## Selecting from crystals that contain lead by elastic constant C33

This example searches 8 crystals that contain lead for an elastic constant C33 of 102 GPa, within 2 GPa. Using UPET 0.3.1 with PET-OMAD-S, we calculate the candidates one by one.

Each candidate's mean nearest-neighbour distance has been calculated before, and the values are summarised below.

```
candidate          mean nearest-neighbour distance (Å)
Pb3Te2S (P-3m1)                                   3.10
Li2PbAsN (P4/mmm)                                 2.29
PbBi (P4/mmm)                                     3.49
Ge6SnPb5 (P-4m2)                                  2.72
SiSn2Pb (P3m1)                                    2.67
HgPbAsBr (R3m)                                    2.66
Ge3Pb (R3m)                                       2.53
BePbSeS (P3m1)                                    2.32
```

Earlier results for crystals that contain lead show that those with a larger mean nearest-neighbour distance mostly have a lower elastic constant C33, and this guides the choice of candidates. We begin with HgPbAsBr. Its elastic constant C33 comes out as 14 GPa. Below the target: a smaller mean nearest-neighbour distance is needed, and Li2PbAsN, at 2.29 Å, gives 127 GPa. A linear estimate from the two most recent results suggests a mean nearest-neighbour distance of roughly 2.37 Å. The closest candidate left is BePbSeS, at 2.32 Å, which yields 62 GPa. After three runs, it is worth taking stock. The rule behind the search, together with the values computed so far, places the wanted mean nearest-neighbour distance between 2.29 Å and 2.32 Å. None of the candidates left to try has a value in that interval, so the search stops at this point. Of the crystals computed, Li2PbAsN came closest, at 127 GPa.